# A step-by-step search among films that contain selenium for a target ionisation energy

Here is our question. Which of 13 films that contain selenium has an ionisation energy of 5.17 eV, within 0.07 eV? We calculate the ionisation energy for one candidate at a time, using HSEsol in VASP 6.6.1. The structures used here were not relaxed with the same method. They were relaxed beforehand with PBEsol.

For each candidate, the band gap has been calculated before. These values are collected below.

\begin{tabular}{lrrr}
\hline
candidate & crystal structure & film & band gap (eV) \\
\hline
ZnHg2Te2Se(100) & Imm2 & 4.4 Å & 2.01 \\
Cd2HgTe2Se(11-20) & P3m1 & 6.7 Å & 1.94 \\
ZnHgSeS(11-20) & P3m1 & 6.0 Å & 2.47 \\
InCuSe2(110) & I-42d & 4.1 Å & 2.12 \\
Sc2BiSeBrO3(101) & – & 7 Å, Se at the surface & 3.48 \\
Pb4TeSe3(100) & C2/m & 21.4 Å & 0.93 \\
Zn2Hg2SeS3(11-20) & – & 8 Å, Se at the surface & 2.29 \\
Pb2TeSe(010) & – & 8 Å, Se at the surface & 0.91 \\
CdHgSeS(11-20) & R3m & 4.2 Å & 2.39 \\
Ti4SeO7(100) & – & 12 Å, Se at the surface & 2.21 \\
Cd2HgSeS2(11-20) & P3m1 & 6.3 Å & 2.23 \\
Ge3TeSeS(010) & Cm & 9.9 Å & 0.91 \\
CdHgTeSe(11-20) & R3m & 4.5 Å & 2.34 \\
\hline
\end{tabular}

Earlier results for films that contain selenium show a trend. Those with a larger band gap mostly have a higher ionisation energy. We use this to guide our choice.

First we calculate Cd2HgTe2Se(11-20). The result is 5.77 eV. The result is above what we want. We turn to Pb4TeSe3(100), which has a smaller band gap of 0.93 eV. Its calculation gives 5.41 eV. The value lies above the target. The next candidate should have a smaller band gap. Pb2TeSe(010) has 0.91 eV, and it gives 5.20 eV. This crystal fits. The search is over.